Calculations with PBE in GPAW are used to track down the biaxial strain in the (001) plane at which the volume per atom of ZrHfO4 (P-4m2) comes to 11.32 Å³, allowing a margin of 0.02 Å³. Runs are available at -1.5, -1, -0.5 and 0 % and at no other settings.

Starting at -0.5 %, the calculation returns 11.29 Å³.

So far the result is too low. Physics offers a guide here: stretching a crystal usually gives it more volume. Following that hint, the next run uses 0 % and yields 11.38 Å³.

In the end no setting hits the mark. The neighbouring settings -0.5 % and 0 % give results that bracket the target of 11.32 Å³, yet neither falls within the tolerance. The closer of the two is -0.5 %, at 11.29 Å³, and a straight line between the two results would reach the target at roughly -0.33 %.